The search covers 12 films with (100) faces. For each candidate, VASP calculates the ionisation energy with PBEsol. The target is 4.8 eV, with a tolerance of 0.1 eV.

Earlier calculations give the band gap for every candidate. They are listed below.

```
candidate       crystal structure             film  band gap (eV)
GaInP2(100)                Pmn2_1           10.0 Å            1.0
TeSe5(100)                     C2           10.5 Å            0.7
Si3GeSn2(100)               I-4m2  4.1 Å, H-capped            1.3
Mg4ZnO5(100)                 C2/m           17.2 Å            0.2
ZnCdHgTe3(100)               Imm2            4.5 Å            1.6
ZnCd2SeS2(100)               Imm2            8.1 Å            1.7
In2CuPS2(100)               I-4m2            8.0 Å            0.3
TaPO5(100)                 P4/nmm           16.2 Å            2.6
GeSnO4(100)                 I-4m2            7.8 Å            1.6
In5As4P(100)                I-4m2            4.3 Å            1.5
ZrO2(100)                  Pca2_1           13.1 Å            3.6
Sn3PbO8(100)                 Cmmm            6.8 Å            1.0
```

Earlier results for films with (100) faces show that those with a larger band gap mostly have a higher ionisation energy. This guides the choice of candidates.

1. The search begins with ZrO2(100), which gives an ionisation energy of 7.3 eV.
2. This result is too high. The next candidate therefore has a smaller band gap. It is ZnCdHgTe3(100), with a band gap of 1.6 eV. Its result is 5.2 eV.
3. The last two results define a straight line in band gap. This line meets the target near 1.2 eV. Si3GeSn2(100) is nearest to that, at 1.3 eV, and gives 4.8 eV.

This crystal meets the tolerance. The search among candidates is complete.